# Search over strain along [100] under uniaxial stress for a prescribed mean nearest-neighbour distance of V2PtP2Br2 (C2/m)

This section describes a search for the strain along [100] under uniaxial stress at which the calculated mean nearest-neighbour distance of V2PtP2Br2 (C2/m) equals 2.418 Å within 0.001 Å. All runs used PBE as implemented in CP2K. Runs are available at -2, -1, 0, +1 and +2 % and at no other settings.

A calculation at 0 % gives a value of 2.413 Å.

The current value is too low. As stretching a crystal usually moves its atoms apart, the appropriate next setting is +1 %, and this yields 2.417 Å.

As this falls within the tolerance, the search stops, having taken two runs in total.